Setting the minimum direct gap of MgSb2O6 (P4_2/mnm) by adjusting the biaxial strain in the (001) plane

The question is at which biaxial strain in the (001) plane the minimum direct gap of MgSb2O6 (P4_2/mnm) reaches 0.852 eV, within 0.020 eV. I answered it with calculations using PW91 in FLEUR. For the structures themselves, a prior relaxation with PBE was used. Keep in mind that calculations could only be done for -1.5, 0, +1.5 and +3 %.

The first run, at 0 %, gives 1.071 eV.
To see which way to go from a value that is too high, a second run at −1.5 % is needed. It gives 1.200 eV.
Based on a straight line through the previous two runs, about +2.5 % should do it. Running at +3 %, the nearest option, gives 0.839 eV.
Close enough: the result is within tolerance, and three runs were needed in total.